# Selection from crystals that contain barium by transverse speed of sound

Which of 13 crystals that contain barium has a transverse speed of sound of 1.760 km/s, within 0.090 km/s? Candidates were calculated one at a time with SevenNet-l3i5 in SevenNet.

The candidates, with their mean atomic mass as already known:

\begin{tabular}{lr}
\hline
candidate & mean atomic mass (u) \\
\hline
Ba2SrZr2Nb2O12 (R-3m) & 48.55 \\
Ba2Si (antifluorite) & 100.92 \\
Ba4Zr3HfO12 (Im-3m) & 59.67 \\
Ba5SrGaBiO2 (Pmm2) & 108.50 \\
Ba2SrZr3O9 (P4/mmm) & 52.00 \\
Ba2ZrHfO6 (P4/mmm) & 64.04 \\
BaZn4Si3 (P4/mmm) & 60.39 \\
BaZrO3 (cubic perovskite) & 55.31 \\
BaZr2PbO6 (Amm2) & 62.30 \\
BaSrNF (R3m) & 64.49 \\
BaNbO3 (cubic perovskite) & 55.65 \\
BaSO3 (Pnma) & 43.48 \\
Ba2ZrRuO6 (P4/mmm) & 56.29 \\
\hline
\end{tabular}

The choice was guided by earlier results for crystals that contain barium, in which a higher mean atomic mass mostly went with a lower transverse speed of sound.

BaZrO3 came first and gave a transverse speed of sound of 3.853 km/s.

Too high, so the search moved to a higher mean atomic mass, choosing Ba2Si at 100.92 u. It gave 1.499 km/s.

Being too low, the result pointed to a lower mean atomic mass. BaSrNF (64.49 u) was calculated next and gave 2.298 km/s.

Across three runs, the best result was 1.499 km/s, obtained for Ba2Si. The results and the rule guiding the search indicated that the wanted crystal should have a mean atomic mass between 64.49 u and 100.92 u. Since no untried candidate lay in that range, the search was ended there.